The search looked for an ionisation energy of 4.36 eV, within 0.20 eV, among 13 films with (100) faces. Each candidate was calculated in turn in CP2K at the PBEsol level. All crystals were taken in structures that had already been relaxed with r2SCAN. The band gap of each candidate, known from earlier calculations, was as follows.

```
candidate         crystal structure    film  band gap (eV)
BaSrCa2Sb2O(100)               I4mm   9.6 Å            0.5
Ga5As3P2(100)                  Imm2   7.9 Å            1.1
MgTaNbO6(100)               P-42_1m   9.5 Å            2.8
CaCu2O3(100)                   Pmmn   8.1 Å            0.5
Al2B3As5(100)                    C2  12.4 Å            0.8
Ga2AsN(100)                  Pmn2_1   7.1 Å            1.2
LaCuSeO(100)                 P4/nmm   6.0 Å            1.0
BaCdAsF(100)                 P4/nmm   4.4 Å            0.8
Sr2MgWO6(100)                  I4/m   5.5 Å            2.8
ZrHf3O8(100)                   Cmmm  10.3 Å            2.7
Hf2N2O(100)                    C2/m   4.4 Å            1.7
Al4GaSb5(100)                  Imm2   4.4 Å            1.4
MgBi2O6(100)               P4_2/mnm   4.9 Å            0.7
```

The search was guided by a trend seen earlier for films with (100) faces: where the band gap was larger, the ionisation energy was mostly higher as well.

First, Sr2MgWO6(100) was taken, giving an ionisation energy of 4.94 eV. Too high. The search moved to a smaller band gap and chose ZrHf3O8(100), at 2.7 eV, which gave 7.07 eV. Against expectation, ZrHf3O8(100) moved the result away from the target, showing that the band gap did not settle the matter. To bring the value down, Ga2AsN(100) was calculated next, its band gap being 1.2 eV and thus smaller. The result was 5.15 eV. A candidate with a smaller band gap was needed because the result was too high. Al2B3As5(100), with 0.8 eV, gave 4.46 eV. The search ended here, since this was the crystal that had been sought.